Among 12 films with (100) faces, one with an ionisation energy of 4.4 eV is sought. The tolerance is 0.1 eV. Candidates are calculated one after the other with PBEsol in GPAW.

Earlier calculations supply the band gap. The table gives it for every candidate.

| candidate | crystal structure | film | band gap (eV) |
|---|---|---|---|
| SrZnNF(100) | P4/nmm | 7.3 Å | 1.0 |
| Ga2AsCl(100) | Pmn2_1 | 8.0 Å | 1.2 |
| ZrSiO4(100) | I-4m2 | 9.3 Å | 2.8 |
| SiGe3(100) | P-4m2 | 5.9 Å, H-capped | 1.4 |
| Cd5SeS4(100) | Imm2 | 8.3 Å | 1.6 |
| Si5Ge(100) | I-4m2 | 5.8 Å, H-capped | 1.4 |
| AlGa4Bi5(100) | Imm2 | 4.5 Å | 0.7 |
| MgSiO3(100) | C2/m | 15.5 Å | 3.3 |
| Ca4P2O(100) | I4/mmm | 11.1 Å | 0.2 |
| Ta2ZnO6(100) | P4_2/mnm | 9.5 Å | 3.2 |
| Cu2GeSe3(100) | Imm2 | 4.0 Å | 0.6 |
| Si2Ge3Sn(100) | I-4m2 | 4.1 Å, H-capped | 1.4 |

Among films with (100) faces, a larger band gap mostly goes with a higher ionisation energy. Earlier results show this. The choice of candidate follows from it. The search starts with SrZnNF(100). The result is 4.6 eV. The result is too high. Next comes AlGa4Bi5(100), with a smaller band gap of 0.7 eV. Its value is 4.5 eV. This is the crystal sought. The search is complete.